Which of 8 crystals that contain titanium has a density of states near the Fermi level of 0.93 states/eV per atom, within 0.02 states/eV per atom? To answer this, we calculated the density of states near the Fermi level of the candidates one at a time, with PBE in Quantum ESPRESSO 7.5.

For each of the candidates, the mean nearest-neighbour distance is available from previous calculations, as shown below.

| candidate | mean nearest-neighbour distance (Å) |
|---|---|
| TiCuRuW (P4mm) | 2.605 |
| TiSn (P-3m1) | 2.773 |
| TiAlCoCu (Pmmm) | 2.526 |
| ZrTiPt2Si4 (Pm) | 2.574 |
| Ti2RuBiO6 (R3) | 2.029 |
| ZrTi4N5 (R-3m) | 2.146 |
| Ti4CN3 (P4/mmm) | 2.121 |
| HfTi3N4 (P4/mmm) | 2.104 |

Among crystals that contain titanium, a larger mean nearest-neighbour distance has generally gone together with a higher density of states near the Fermi level in earlier results, so the search was steered accordingly.

Our starting point was TiAlCoCu, for which the calculation gave 0.80 states/eV per atom.

This is too low, so we turned next to a crystal with a larger mean nearest-neighbour distance, namely TiSn, whose mean nearest-neighbour distance is 2.773 Å. It gave 0.93 states/eV per atom.

That matches the target of 0.93 states/eV per atom, and the search was complete.